To determine at which biaxial strain in the (001) plane the mean nearest-neighbour distance of Ge (diamond) comes to 2.479 Å (within 0.002 Å), we performed a series of SevenNet-l3i5 calculations with SevenNet. Runs can be carried out only at -2.4, -1.2, 0, +1.2 and +2.4 %, with no intermediate settings.

We began at 0 %, which yields 2.490 Å. It is known that stretching a crystal usually moves its atoms apart. As the value reached so far is too high, the search moves to the side this points to, where -2.4 % gives 2.470 Å.

A straight line through the last two runs reaches the target at about -1.3 %. The nearest available setting is -1.2 %, which gives 2.479 Å. The value is within the tolerance, which ends the search.